**Finding the pressure at which Se2C (Pa-3) reaches a given minimum direct gap**

At which pressure does the minimum direct gap of Se2C (Pa-3) reach 2.414 eV, within 0.020 eV? Calculations with MS-PBEl in VASP answer this. The geometries come from an earlier r2SCAN+rVV10 relaxation. The calculations are limited to 0, 0.5, 1, 1.5 and 2 GPa.

Starting at 0 GPa, we obtain 2.686 eV.
With the first run at an extreme setting and its value too high, the search can only continue to one side. 0.5 GPa gives 2.578 eV.
Right direction, too short a step. Going on to 1.5 GPa gives 2.416 eV.
This lies close enough to the target of 2.414 eV, and the search is complete after three runs.